## Exercise: the band gap of HfS2 (CdI2 type) as a function of the uniaxial strain along z

For HfS2 (CdI2 type), we look for the uniaxial strain along z at which the band gap comes to 0.61 eV, allowing a deviation of 0.02 eV. Each run uses PBEsol in the unnamed code. Calculations are available only at the following settings: -3, -2, -1.5, -0.5, 0, +0.5, +1 and +2.5 %.

Starting at 0 %, the calculation yields 0.45 eV. So far the value is below the target. A second point at +2.5 % gives 0.61 eV. With this result inside the tolerance, the search ends after two runs.